Finding a target Young's modulus in crystals of space group Pm

Which of 15 crystals of space group Pm has a Young's modulus of 67.6 GPa, within 10.0 GPa? We calculate the Young's modulus one candidate at a time with PET-OMat-S in UPET. Earlier calculations provide the following values of mean nearest-neighbour distance for the candidates.

```
candidate      mean nearest-neighbour distance (Å)
NiPd3Ge4                                      2.47
V3Co4NiSi4                                    2.32
Al4In4P3N5                                    2.08
TiNi2PdSi4                                    2.39
AlGaInAs3                                     2.52
Ge12SnPb3                                     2.56
YMgGaSnN4                                     2.07
Zr2Ni4PdIrSi8                                 2.38
TaNb2W5C6                                     2.16
Ga4SbAs2P                                     2.47
HfTi5C3N3                                     2.14
VCo4Ni3Si4                                    2.33
CoPt7Si8                                      2.39
Ta2PtWSiGe3                                   2.55
Cd3HgSe2S2                                    2.61
```

We use a trend from earlier results for crystals of space group Pm: where the mean nearest-neighbour distance is larger, the Young's modulus is mostly lower.

We start with Cd3HgSe2S2, which gives 41.8 GPa. That falls short. A smaller mean nearest-neighbour distance should help, so we take Ge12SnPb3 with 2.56 Å. It yields 67.3 GPa. The result meets the target of 67.6 GPa, so this is our crystal.